### A search through crystals that contain zinc for a wanted density

To find the crystal among 9 crystals that contain zinc whose density is 6.39 g/cm³, within 0.10 g/cm³, the candidates were calculated one by one with VASP at the rSCAN level.

The table below lists the known mean atomic mass of all the candidates.

| candidate | mean atomic mass (u) |
|---|---|
| Zn3SeS2 (P3m1) | 56.5 |
| NaZnAs (P4/nmm) | 54.4 |
| ZnPt3O6 (Cmmm) | 74.7 |
| ZnS (wurtzite) | 48.7 |
| ZnAl2O4 (spinel) | 26.2 |
| ZnSe (rock salt) | 72.2 |
| Zr3ZnCu2 (Fd-3m) | 77.7 |
| ZnS (zinc blende) | 48.7 |
| ZnCd2F6 (P-3m1) | 44.9 |

Since earlier results for crystals that contain zinc show that a higher mean atomic mass generally comes with a higher density, this was used as a guide in the search. Starting with ZnAl2O4, the density comes out as 4.64 g/cm³. The value is below the target, so the search moves to a candidate with a higher mean atomic mass. This is ZnCd2F6, whose mean atomic mass is 44.9 u, and it gives 6.13 g/cm³. This is too low, so the next candidate should have a higher mean atomic mass: ZnS (wurtzite), with a mean atomic mass of 48.7 u, which gives 4.14 g/cm³. Contrary to the rule of thumb, the result for ZnS (wurtzite) went away from the target, showing that the mean atomic mass is not all that counts, and so the search carries on. Since the result is too low, I chose a crystal with a higher mean atomic mass next, namely ZnSe (72.2 u), and it gives 6.38 g/cm³. This meets the target of 6.39 g/cm³ within the tolerance, so the search ends with this crystal after four runs.